**Adjusting the biaxial strain in the (0001) plane to set the mean nearest-neighbour distance of Ga2Ge2Te5 (P-3m1)**

The question here is at which biaxial strain in the (0001) plane the mean nearest-neighbour distance of Ga2Ge2Te5 (P-3m1) reaches 2.8063 Å, within 0.0010 Å. We answer it with r2SCAN+rVV10 calculations in VASP. Only the settings -1, -0.5, 0, +0.5 and +1 % can be computed, and the search is restricted to these values.

The first run, at 0 %, gives 2.8147 Å. The result so far is too high, and stretching a crystal usually moves its atoms apart. On that basis the search continues with -1 %, which returns 2.8036 Å. With the target between the values at -1 % and 0 %, we choose -0.5 % next and obtain 2.8091 Å. Settings -1 % and -0.5 % bracket the target of 2.8063 Å, but neither result lies within the tolerance, and there is no available setting between them. The best we can report is -1 %, which gave 2.8036 Å. Linear interpolation between the two places the target at about -0.75 %.